## Locating the biaxial strain in its plane that yields a desired mean nearest-neighbour distance for TaWMoS6 (single layer)

At which biaxial strain in its plane does the mean nearest-neighbour distance of TaWMoS6 (single layer) reach 2.3987 Å, within 0.0010 Å? We answer this with PET-OMAD-S calculations in UPET 0.3.1. No setting other than -1.2, 0, +1.2 and +2.4 % can be sampled.

At +1.2 %, the initial calculation yields 2.4131 Å.

The value obtained so far is too high. It is known that stretching a crystal usually moves its atoms apart, so the search moves to 0 % and obtains 2.4054 Å.

A straight line through the last two runs reaches the target at about -1.0 %. The nearest available setting, -1.2 %, gives 2.3983 Å.

No further adjustment is required, as this result meets the tolerance.

The runs, in the order carried out, are collected in the following table.

| strain (%) | mean nearest-neighbour distance (Å) |
|---|---|
| 1.2 | 2.4131 |
| 0 | 2.4054 |
| -1.2 | 2.3983 |